Data on crystals of space group P1 that contain fluorine: selection by volume per atom

Among 13 crystals of space group P1 that contain fluorine, a crystal with a volume per atom of 13.10 Å³, within 0.20 Å³, is sought. Calculations with PBE+U in VASP 6.6.1 are carried out for one candidate after another.

Below, the mean atomic mass, already known for every candidate, is listed.

\begin{tabular}{lr}
\hline
candidate & mean atomic mass (u) \\
\hline
Hf2MnCu2F14 & 42 \\
RbBe3FeF9 & 24 \\
V2Pb2O6F & 57 \\
Rb4CdCo3F12 & 43 \\
Ca2V2O6F & 27 \\
NaVAgF6 & 33 \\
VCrOF5 & 27 \\
NaLi3V2F12 & 21 \\
CsBe3FeF9 & 28 \\
NaLiVF6 & 22 \\
RbCrF5 & 33 \\
NaSrCoF6 & 32 \\
FeCo2F9 & 29 \\
\hline
\end{tabular}

In the earlier results for crystals of space group P1 that contain fluorine, the volume per atom was mostly larger for crystals whose mean atomic mass is higher. This trend guided the order in which candidates were examined. The calculation for the first candidate, Ca2V2O6F, yields 11.90 Å³. Since the value is too low, a candidate with a higher mean atomic mass is chosen. NaVAgF6 (33 u) gives 15.41 Å³. A straight line through the last two results puts the target at a mean atomic mass of about 29 u. Of the remaining candidates, FeCo2F9 comes closest (29 u), and it gives 13.24 Å³. The target of 13.10 Å³ is matched within the tolerance by this crystal, and the search was closed after three runs.